### Which of the films with (11-20) faces has the electron affinity we are after?

In this exercise, we search 10 films with (11-20) faces for one with an electron affinity of 3.953 eV, to within 0.070 eV. Each candidate is calculated separately with HSEsol in the unnamed plane-wave code. Before these calculations, all structures were relaxed with PBEsol.

The following table shows the band gap for all candidates, known from earlier calculations.

\begin{tabular}{lrrr}
\hline
candidate & crystal structure & film & band gap (eV) \\
\hline
Y3AlN4(11-20) & R-3m & 8.3 Å & 1.395 \\
GaAlP2(11-20) & R3m & 5.8 Å & 1.028 \\
Mg2Zn3S5(11-20) & R3m & 7.7 Å & 3.901 \\
Ga4Sb2AsP(11-20) & – & 8 Å, P at the surface & 1.353 \\
Al2TeC(11-20) & R3m & 5.4 Å & 0.767 \\
AlInSbAs(11-20) & P3m1 & 8.6 Å & 1.788 \\
ScZnAlO4(11-20) & R3m & 8.0 Å & 4.724 \\
Ga2In3As2P3(11-20) & R3m & 8.2 Å & 1.749 \\
Pb5TeSeS3(11-20) & R3m & 8.6 Å & 1.666 \\
Lu2Tl5Bi3Te10(11-20) & – & 11 Å, Lu at the surface & 0.807 \\
\hline
\end{tabular}

For films with (11-20) faces, a larger band gap mostly goes with a smaller electron affinity, according to earlier results. This helps us decide which candidate to try. Our first run is for Y3AlN4(11-20), which gives 1.988 eV. Too low. Next is Al2TeC(11-20), whose band gap is smaller, at 0.767 eV. Its result is 4.034 eV. Fitting a straight line through the last two results, the target lies near a band gap of 0.792 eV. So we try Lu2Tl5Bi3Te10(11-20), with a band gap of 0.807 eV, and obtain 3.947 eV. This is within the tolerance, so this crystal is the one we were looking for.